Using PBE in VASP, we determined the biaxial strain in the (010) plane required for the volume per atom of WO3 (Cmcm) to equal 14.62 Å³ within 0.02 Å³. Runs are available at 0, +0.8, +1.6 and +2.4 % and at no other settings.

The first calculation, at +2.4 %, gave 14.76 Å³. It is known that stretching a crystal usually gives it more volume. With the current value too high, the search moved to +1.6 %, where the result was 14.63 Å³. The result is within the tolerance, and no further runs were needed. In total the search took two runs.